## Searching crystals that contain niobium for a target bulk modulus

There are 14 crystals that contain niobium to choose from. We want a bulk modulus of 138.3 GPa, with a tolerance of 7.0 GPa. UPET computes one candidate at a time with PET-OMat-S.

The formation energy of every candidate is known from earlier calculations. It is shown below.

| candidate | structure | formation energy (eV/atom) |
|---|---|---|
| TaNbCo4 | F-43m | -0.19 |
| TaNbC2 | Pmm2 | -0.19 |
| TaNbMo2 | Heusler | -0.14 |
| TaNbC2 | C2/m | -0.59 |
| Ta2Nb2SbAs4P3 | Cm | -0.46 |
| NbWSi2 | Immm | -0.04 |
| Nb2W2C3 | I4/mmm | -0.20 |
| NbInCS | R3m | -0.12 |
| Nb6ZnNi | Pm-3 | -0.03 |
| Nb6W | Fmmm | 0.00 |
| Ti2NbCN2 | I4/mmm | -1.30 |
| Ti3NbSi4 | Pmmm | -0.49 |
| TiTaNb2Rh4 | Amm2 | -0.52 |
| ZrNb3N4 | Pmm2 | -1.24 |

The choice rests on earlier results for crystals that contain niobium. There, a higher formation energy mostly comes with a lower bulk modulus. TiTaNb2Rh4 is calculated first. Its bulk modulus is 210.2 GPa. This is too high. So a crystal with a higher formation energy comes next. That is NbInCS, with a formation energy of -0.12 eV/atom. It gives 58.3 GPa. This is too low. So a crystal with a lower formation energy comes next. That is Ti3NbSi4, with a formation energy of -0.49 eV/atom. It gives 138.3 GPa. This crystal fits. The search is complete after three runs.